A search was made for the strain along [0001] under uniaxial stress that brought the uniaxial stress of BaTiO3 (R3m) to 1.871 GPa, within 0.300 GPa, using calculations with CHGNet 0.3.0+D3(BJ) in the chgnet package. Runs were possible only at the following settings: -1.6, -0.8, +0.8 and +1.6 %.

At −1.6 %, the initial calculation yielded −3.439 GPa. The current value was too low, and because more stretching needs more tensile stress, the search turned to the side this implied. At +0.8 % the result was 1.800 GPa. As this was within the tolerance, the search stopped at that point.